# Finding the right pressure for a chosen volume per atom in ScTiN2 (P4/mmm)

We look for the pressure that gives ScTiN2 (P4/mmm) a volume per atom of 9.544 Å³, within 0.020 Å³. Each run is an LDA calculation in CP2K. Runs were possible at a fixed set of settings only. These were 0, 5, 10 and 15 GPa.

A first calculation at 0 GPa gives 9.867 Å³. The current value is too high. Here the physics helps, since pressure lowers the volume per atom. The next setting is therefore 5 GPa. It gives 9.694 Å³. A straight line through the last two runs hits the target at about 9.3 GPa. The nearest available setting is 10 GPa. It gives 9.535 Å³. This is close enough to the target of 9.544 Å³. The search stops after three runs.

The table below lists every run described above, in the order they were made.

| pressure (GPa) | volume per atom (Å³) |
|---|---|
| 0 | 9.867 |
| 5 | 9.694 |
| 10 | 9.535 |